Aim: among 11 crystals of space group Pm, find one with a longitudinal speed of sound of 1.689 km/s, within 0.200 km/s. Candidates are calculated one by one with PBEsol in VASP 6.6.1.

Earlier calculations already provide the mean nearest-neighbour distances of the candidates, shown here:

```
candidate,mean nearest-neighbour distance (Å)
Al2Cu2S3O,2.09
ScAlGa2N4,1.93
AlGa2BP2N2,1.86
Al3GaSb2AsP,2.47
Li6AsPO8,1.75
Al3GaSbAs3,2.48
AlGa2In3P6,2.40
Al2In2AsP3,2.44
CsRbGe2I6,2.96
ZrHfGeSnO8,2.00
Ga3InS4,2.35
```

Since a larger mean nearest-neighbour distance has mostly meant a lower longitudinal speed of sound for crystals of space group Pm in earlier results, the next candidate is picked by its mean nearest-neighbour distance.

The search starts with Al2Cu2S3O, which gives 5.845 km/s.

This is too high. The next candidate should have a larger mean nearest-neighbour distance. CsRbGe2I6, at 2.96 Å, gives 1.698 km/s.

This crystal fits the target, so the search stops here.